This part of the data set asks at which strain along [100] under uniaxial stress the minimum direct gap of Sc2Al2InN5 (Immm) reaches 1.654 eV, within 0.030 eV. The answer comes from calculations with PBEsol in VASP 6.6.1. Calculations exist at -3, -1.5, 0, +1.5 and +3 %. Settings in between were not run.

The first run, at 0 %, gives 1.520 eV. That is too low, but one result alone does not tell which way to move. So the next run is at +1.5 %, which gives 1.639 eV. This meets the target of 1.654 eV within the tolerance. The search took two runs in total.